To find which of 12 crystals that contain tungsten has a formation energy of −0.3702 eV/atom within 0.0800 eV/atom, I calculated the candidates one by one with PBE in VASP 6.6.1.

From earlier calculations, I have the following values of volume per atom for the candidates.

```
candidate	structure	volume per atom (Å³)
TaW	Imma	17.1
HgW6SiSe6	P-6	21.2
VW4Si10	I4/mmm	13.5
CrAl5CuW	P4/mmm	14.2
NaNbWO6	R3	13.2
NiWSi4	C2/m	14.4
NbIr2WO8	Pmmm	11.4
W2SnO8	Cmmm	12.0
TaW2	Fmmm	16.7
W2SeO9	P4/mmm	13.7
Nb3Zn4W3	Amm2	15.8
TaW3O8	Pmmm	11.5
```

I picked the next candidate using a trend seen in earlier results for crystals that contain tungsten, where those with a larger volume per atom mostly also have a higher formation energy.

1. The formation energy of NbIr2WO8, the first candidate, is −1.5418 eV/atom.
2. The value is below the target. Moving to a larger volume per atom, I calculated NiWSi4, whose volume per atom is 14.4 Å³, and found −0.1774 eV/atom.
3. A linear estimate from the last two points gives a volume per atom of about 14.0 Å³, so I chose CrAl5CuW, whose volume per atom of 14.2 Å³ is the nearest among the remaining candidates. This gives −0.1298 eV/atom.
4. The result for CrAl5CuW moved away from the target, contrary to the rule of thumb, so the volume per atom is clearly not the only factor. I continued the search from here. To bring the result down, I turned to VW4Si10, which has a smaller volume per atom of 13.5 Å³. Its result is −0.3575 eV/atom.

This crystal is therefore the one I was looking for.